# Choosing the thickness of a film with (010) faces for a target density of states near the Fermi level in TaWMo2 (Cmm2)

The task is to find the thickness of a film with (010) faces at which the density of states near the Fermi level of TaWMo2 (Cmm2) reaches 1.03 states/eV per atom, within 0.02 states/eV per atom. We answer this with PBE calculations in the unnamed code. The settings we are able to run are 4.6, 6.8, 9.1 and 11.4 Å, and no others.

Starting at 6.8 Å, we obtain 0.96 states/eV per atom. We are below the target and do not yet know which way to go, so we also run at 9.1 Å. That gives 0.81 states/eV per atom. We moved away from the target, so the next run is at 4.6 Å, on the other side. It gives 1.03 states/eV per atom. The result lies within the tolerance, which completes the search.